**Search for a target minimum optical phonon frequency among crystals of space group P6_3/mmc**

Which of 11 crystals of space group P6_3/mmc has a minimum optical phonon frequency of 28.57 cm⁻¹, within 2.00 cm⁻¹? The minimum optical phonon frequency is calculated for one candidate at a time with r2SCAN+D3(BJ)-ATM in the unnamed plane-wave code.

Earlier calculations give the following mean nearest-neighbour distances for the candidates.

| candidate | mean nearest-neighbour distance (Å) |
|---|---|
| LiO | 1.78 |
| InTe | 2.82 |
| LaCuO2 | 1.95 |
| AlCuO2 | 1.87 |
| LaGaAu | 2.86 |
| LiNbO2 | 2.11 |
| InSe | 2.64 |
| WSe2 | 2.53 |
| MoS2 | 2.40 |
| TaS2 | 2.47 |
| YCuO2 | 1.92 |

In earlier results for crystals of space group P6_3/mmc, those with a larger mean nearest-neighbour distance mostly showed a lower minimum optical phonon frequency. Candidates are chosen with this in mind. The first candidate, WSe2, gives a minimum optical phonon frequency of 20.38 cm⁻¹. To raise the result, TaS2, with a smaller mean nearest-neighbour distance of 2.47 Å, is calculated next: 19.24 cm⁻¹. The value for TaS2 runs against the expected trend, and mean nearest-neighbour distance alone does not determine the outcome. To raise the result, MoS2, with a smaller mean nearest-neighbour distance of 2.40 Å, is calculated next: 29.12 cm⁻¹. This crystal is therefore the one sought, and the search ends.